### Setting the lattice parameter c of Si5C7 (Amm2) by adjustment of pressure

The task is to determine the pressure at which the lattice parameter c of Si5C7 (Amm2) reaches 16.434 Å, within 0.001 Å. This is addressed by calculations with r2SCAN+rVV10 in VASP. Only the following settings can be evaluated: 0, 0.5, 1 and 1.5 GPa.

The starting point is 0 GPa. The result there is 16.440 Å.

With the result too high, the next setting is chosen on the side indicated by physics: pressure usually shortens the lattice parameters. The run at 1 GPa returns 16.430 Å.

A linear estimate from the last two runs places the target near 0.60 GPa. The run is therefore made at 0.5 GPa, the closest available setting, and gives 16.434 Å.

This satisfies the tolerance, and the search is concluded.